The question here is which share of As replaced by P gives Ga5InSb3As3 (Cm) a maximum zone-centre vibration frequency of 324 cm⁻¹, within 2 cm⁻¹. It is answered by a series of SevenNet-l3i5 calculations in SevenNet. Calculations are available only at the settings 0, 33.3, 66.7 and 100 %.

The search begins at 66.7 %, where the result is 331 cm⁻¹.

A second point is needed, as the value is too high but one run cannot show which way to go. At 33.3 %, the result is 320 cm⁻¹. Between the neighbouring settings 33.3 % and 66.7 %, the result passes the target of 324 cm⁻¹, but neither setting gives a value within the tolerance. The closest result, 320 cm⁻¹, belongs to 33.3 %. A linear estimate between the two puts the target at about 45 %.